Among 14 crystals of space group P3m1 that contain phosphorus, we looked for a crystal with a density of 5.430 g/cm³, within 0.100 g/cm³. Each candidate was calculated separately with LDA in GPAW. For all candidates, the mean atomic mass was available in advance, as listed in the following table.

| candidate | mean atomic mass (u) |
|---|---|
| AlSbAsP | 63.66 |
| In2PN | 68.66 |
| MgZn2AsP | 52.19 |
| Al2InSbP2 | 58.75 |
| Ga2PN | 46.11 |
| In2AsP | 83.88 |
| TaNbWP3 | 91.77 |
| In3AsP2 | 80.22 |
| Cd2PCl | 72.81 |
| Al2PN | 24.74 |
| GaAlP2 | 39.66 |
| B2PN | 16.65 |
| Al2AsP | 39.96 |
| AlBP2 | 24.93 |

The choice of the next candidate followed earlier results for crystals of space group P3m1 that contain phosphorus, in which a higher mean atomic mass was mostly accompanied by a higher density.

B2PN was taken first, and its density came out at 3.249 g/cm³. The value fell short of the target, so the search turned to a crystal with a higher mean atomic mass, Ga2PN at 46.11 u. The result was 4.939 g/cm³. From the last two results, a linear estimate pointed to a mean atomic mass of about 54.67 u. Among the remaining candidates, MgZn2AsP was closest, with 52.19 u, and its result was 5.022 g/cm³. A linear estimate based on the last two results gave a mean atomic mass of about 82.08 u. In2AsP, with 83.88 u, came nearest of the candidates left and gave 5.375 g/cm³. The calculation for In2AsP gave 5.375 g/cm³, which met the target of 5.430 g/cm³. In total, four runs were needed.